**Setting the lattice parameter b of LaHfNO2 (Pmma) through the pressure**

For LaHfNO2 (Pmma), the pressure is sought at which the lattice parameter b comes to 3.9293 Å within 0.0020 Å. The runs use PBEsol in VASP. Calculations are available only at the following settings: 0, 2.5, 5 and 7.5 GPa.

Starting at 0 GPa, the value comes out as 3.9460 Å.

The result is too high, and because pressure usually shortens the lattice parameters, the next setting is 2.5 GPa. It yields 3.9290 Å. The result meets the target of 3.9293 Å within the tolerance, so no further run is needed. The search took two runs.